Finding the strain along [0001] under uniaxial stress that sets the maximum zone-centre phonon frequency without LO shift of ZnS (wurtzite)

Which strain along [0001] under uniaxial stress gives ZnS (wurtzite) a maximum zone-centre phonon frequency without LO shift of 333.3 cm⁻¹, within 0.6 cm⁻¹? Runs with PBEsol in VASP are used to find it. Runs are available only at 0, +0.75, +1.5 and +2.25 %.

At 0 %, the first run gives 337.1 cm⁻¹. The starting setting was the most extreme one available. Its value exceeded the target. Settings on the far side do not exist, so the search moved the other way. With +1.5 %, the value is 329.2 cm⁻¹. A straight line through the last two results meets the target near +0.72 %. The run at +0.75 % gives 333.4 cm⁻¹. No further runs are needed. The tolerance is met.